Adjusting biaxial strain in the (110) plane to obtain a given maximum zone-centre phonon frequency without LO shift for AlAgSe2 (I-42d)

For AlAgSe2 (I-42d), we seek the biaxial strain in the (110) plane that brings the maximum zone-centre phonon frequency without LO shift to 356.36 cm⁻¹, allowing a deviation of 1.00 cm⁻¹. The values come from CP2K calculations with PBE+D3(BJ). Calculations are available at -3, -1.5, 0, +1.5 and +3 % and at no other settings.

The first run, at 0 %, gives 361.75 cm⁻¹.

Too high as it stands, the result leaves open which direction to take, so a second calculation follows at -3 %. It yields 377.77 cm⁻¹.

A linear estimate from the last two results puts the target near +1.0 %. The closest setting that can be used is +1.5 %, where the result is 356.33 cm⁻¹.

With this result inside the tolerance, the search stops here, having taken three runs.